Selecting from crystals of space group P4/mmm that contain tellurium by Young's modulus

We look for a crystal among 8 crystals of space group P4/mmm that contain tellurium with a Young's modulus of 57.6 GPa, to within 0.9 GPa. Each candidate is calculated separately, using PET-OMAD-S in UPET 0.3.1.

The table below lists the volume per atom of every candidate, as known from earlier calculations.

```
candidate,volume per atom (Å³)
Cd3SnTe4,27.9
CdPtTeSe,21.7
NaSc2CuTe4,24.7
Ba2TeSe,38.8
GeSnTe2,28.3
Pb4Te2SeS,30.6
BaSrTe2,39.2
GeSnTeSe,26.5
```

For crystals of space group P4/mmm that contain tellurium, earlier results suggest that the Young's modulus is mostly lower when the volume per atom is larger. The choice of candidates follows this trend. The search begins with NaSc2CuTe4, whose Young's modulus is 68.5 GPa. The target lies below this result, so the search continues with Pb4Te2SeS, which has a larger volume per atom of 30.6 Å³. It yields 56.7 GPa. Its result is within the tolerance, so the search stops here with this crystal as the answer.